Finding a crystal with the wanted formation energy among crystals of space group P2_1/m that contain germanium

This search covers 9 crystals of space group P2_1/m that contain germanium. The goal is a formation energy of -0.845 eV/atom within 0.060 eV/atom, and we calculate candidates one at a time using PBEsol in SIESTA 5.4.2. From earlier calculations, the volume per atom is already known for every candidate:

| candidate | volume per atom (Å³) |
|---|---|
| Si2GeN4 | 11.2 |
| Ba2GeSe2S2 | 28.5 |
| Ba2GeTe2Se2 | 33.1 |
| ZrTiSiGe | 16.6 |
| Ge2SnN4 | 14.0 |
| Ni2SiGe | 12.6 |
| RbGeCl3 | 28.3 |
| Ge2SiN4 | 11.9 |
| GeSn2N4 | 15.5 |

For crystals of space group P2_1/m that contain germanium, earlier calculations suggest that the volume per atom and the formation energy tend to move in opposite directions: a larger volume per atom mostly means a lower formation energy. That guides which candidate to try.

We start with GeSn2N4, which gives a formation energy of 0.040 eV/atom. The result is too high, so the next volume per atom should be larger. Ba2GeSe2S2 has 28.5 Å³. It gives -1.520 eV/atom. That is too low, so a crystal with a smaller volume per atom is next: ZrTiSiGe, whose volume per atom is 16.6 Å³. It gives -0.839 eV/atom. This crystal meets the requirement, which finishes the search after three runs.